## Search among films that contain magnesium for a target ionisation energy

Among 11 films that contain magnesium, I searched for one with an ionisation energy within 0.10 eV of 6.79 eV, calculating the candidates one at a time with HSE06 in VASP. Before the calculations, the crystal structures had been relaxed with r2SCAN. For each candidate, the band gap is already known from earlier calculations. I collect these values in the following table.

| candidate | crystal structure | film | band gap (eV) |
|---|---|---|---|
| MgZnO2(11-20) | P3m1 | 9.8 Å | 3.75 |
| Mg2C(110) | antifluorite | 15.3 Å | 1.32 |
| Mg2TeSe(11-20) | – | 8 Å, Te at the surface | 3.56 |
| MgTe(10-10) | NiAs type | 10.9 Å | 2.10 |
| MgZnCd3Te5(11-20) | R3m | 6.8 Å | 2.46 |
| MgHg2Te2S(11-20) | P3m1 | 6.7 Å | 1.84 |
| Mg5ZnO6(010) | Cmmm | 12.7 Å | 3.93 |
| Mg2Cd3Te5(11-20) | R3m | 4.6 Å | 3.06 |
| MgH2(001) | rutile | 4.5 Å | 4.13 |
| MgO(11-20) | wurtzite | 13.2 Å | 4.69 |
| Mg2Si(110) | antifluorite | 9.0 Å | 1.00 |

For films that contain magnesium, earlier results indicate that a larger band gap mostly goes with a higher ionisation energy, and I chose the candidates with this in mind. My first calculation was for Mg2Cd3Te5(11-20). The result is 6.13 eV. The result lies below the target, so the next candidate was MgH2(001), with a larger band gap of 4.13 eV. Its result is 5.71 eV. The result for MgH2(001) moved away from the target, against the rule of thumb, so the band gap is not all that counts. I continue the search. Since the result is too low, the next candidate has a larger band gap. I chose MgO(11-20) (4.69 eV), which gives 6.74 eV. I therefore take this crystal as the answer to the search, after three runs in total.